Strain along [001] under uniaxial stress required for a target mean nearest-neighbour distance in In4SbAsP2 (Pm)

Target: a mean nearest-neighbour distance of 2.640 Å for In4SbAsP2 (Pm), within 0.001 Å. Parameter: strain along [001] under uniaxial stress. Method: PET-OMat-S in UPET 0.3.1. Only the settings -0.75, 0, +0.75 and +1.5 % can be run.

Run 1 at 0 % gives 2.632 Å. The current result is too low. Since stretching a crystal usually moves its atoms apart, the next run uses +0.75 %, on the side this indicates. It gives 2.636 Å. A linear estimate from the last two points puts the target near +1.50 %. The run at +1.5 %, the closest available setting, gives 2.640 Å. This meets the target of 2.640 Å within the tolerance, and the search stops here.